We sought the share of Ti replaced by Hf at which the volume per atom of Y2Ti2O7 (Fd-3m) reached 12.07 Å³ to within 0.06 Å³, using PBEsol calculations in ABINIT 10.8.3. The available runs covered 0, 25, 50, 75 and 100 % and no other settings.

Starting at 25 %, we obtained 11.81 Å³.

Too low, with no direction known from one run: the next run was at 75 % and gave 12.42 Å³.

A straight line through the last two runs reached the target at about 46 %. The nearest available setting was 50 %, which gave 12.11 Å³.

It was within the tolerance, so the search stopped there.

The following table records each run in the sequence in which it was performed.

| share replaced (%) | volume per atom (Å³) |
|---|---|
| 25 | 11.81 |
| 75 | 12.42 |
| 50 | 12.11 |